For GeSnSeS3 (Ima2), the density is to be brought to 4.650 g/cm³ within 0.020 g/cm³ by choosing the biaxial strain in the (001) plane. Runs use PET-OMAD-S in UPET. Calculations are limited to -1.5, 0, +1.5 and +3 %.

The search begins at -1.5 %, which gives 4.769 g/cm³.
The value so far is too high. Since stretching a crystal usually lowers its density, the next setting is 0 %, on the side this points to. It gives 4.661 g/cm³.
That is within the tolerance, so the search ends here.